**Finding the biaxial strain in the (001) plane that gives GeO2 (Pbcn) the wanted density**

Goal: find the biaxial strain in the (001) plane at which the density of GeO2 (Pbcn) is 6.45 g/cm³, give or take 0.01 g/cm³. The calculations are done with PET-MAD-S 1.6+D3(BJ) in UPET 0.3.1. Runs can only be done at the following settings: -1.5, -0.75, 0, +0.75 and +1.5 %.

We start at 0 % and get 6.39 g/cm³.

We know that stretching a crystal usually lowers its density. With the current value too low, that points toward −0.75 %, which comes out at 6.45 g/cm³.

This falls inside the tolerance, so the search is finished.